## Matching a wanted volume per atom within crystals of three elements

To find which of 12 crystals of three elements reaches a volume per atom of 8.1 Å³ within 0.7 Å³, the candidates are calculated in turn with PBE+D3(BJ) in ABINIT 10.8.3. The following table gives the mean atomic mass of every candidate, which is known in advance.

```
candidate	mean atomic mass (u)
AuSbS2 (P4mm)	95.7
Hg3TeS2 (C2)	132.2
LuAlO3 (R-3c)	50.0
AlHO2 (Pmmn)	15.0
SnSeS (P3m1)	76.6
AlHO2 (Cmc2_1)	15.0
InAlN2 (P3m1)	42.5
MgB2I8 (P-3m1)	96.5
Al4PN3 (P-6m2)	22.6
CsClO3 (R3m)	43.3
Al3SbAs2 (P3m1)	58.8
ZnSnO2 (P4mm)	54.0
```

The choice of candidates is guided by earlier results for crystals of three elements: there, a higher mean atomic mass mostly comes with a larger volume per atom.

The first calculation is for ZnSnO2. Its volume per atom comes out as 16.8 Å³. The last result exceeds the target, so Al4PN3 is calculated next, with a lower mean atomic mass of 22.6 u. It gives 17.2 Å³. With Al4PN3, the result moved away from the target instead of toward it. The mean atomic mass is a useful guide but not a complete one, and the search continues. Because the value is too high, the search turns to AlHO2 (Pmmn), which has a lower mean atomic mass (15.0 u). The calculation gives 8.1 Å³. This crystal is the one that was looked for, so the search ends here.